**Crystals that contain lead with a prescribed volume per atom**

The target is a volume per atom of 31.355 Å³, within 0.700 Å³, among 13 crystals that contain lead. Each candidate is calculated in turn with r2SCAN+rVV10, using the unnamed plane-wave code. The mean atomic mass of each candidate is already known:

```json
[
  {"candidate": "PbSO4 (Pmn2_1)", "mean atomic mass (u)": 50.5},
  {"candidate": "AlPbTe3 (P-31m)", "mean atomic mass (u)": 123.4},
  {"candidate": "ZrHfPb2O6 (P4/mmm)", "mean atomic mass (u)": 78.0},
  {"candidate": "HfAl2PbO6 (R32)", "mean atomic mass (u)": 53.6},
  {"candidate": "Sc2PbTe4 (R-3m)", "mean atomic mass (u)": 115.4},
  {"candidate": "LuPbAsI2 (P-6m2)", "mean atomic mass (u)": 142.2},
  {"candidate": "PbSnS2 (Amm2)", "mean atomic mass (u)": 97.5},
  {"candidate": "SnPbTeS (R3m)", "mean atomic mass (u)": 121.4},
  {"candidate": "NbPb2BiO6 (Pmm2)", "mean atomic mass (u)": 81.2},
  {"candidate": "SrMgNb2Pb2O9 (P-3m1)", "mean atomic mass (u)": 57.1},
  {"candidate": "SnPb2SeS2 (I4mm)", "mean atomic mass (u)": 112.7},
  {"candidate": "HfPb3O8 (Immm)", "mean atomic mass (u)": 77.3},
  {"candidate": "Pb3TeS2 (Cmcm)", "mean atomic mass (u)": 135.6}
]
```

The choice is guided by earlier results for crystals that contain lead: those with a higher mean atomic mass mostly have a larger volume per atom.

1. For HfAl2PbO6, the first candidate, the calculation gives 10.341 Å³.
2. Since the result falls short of the target, SnPbTeS follows, its mean atomic mass being higher at 121.4 u. The result is 29.152 Å³.
3. On a straight line through the previous two results, the target falls at a mean atomic mass of about 129.3 u. Next is AlPbTe3 (123.4 u), giving 31.528 Å³.

The search ends here, since this crystal meets the target of 31.355 Å³.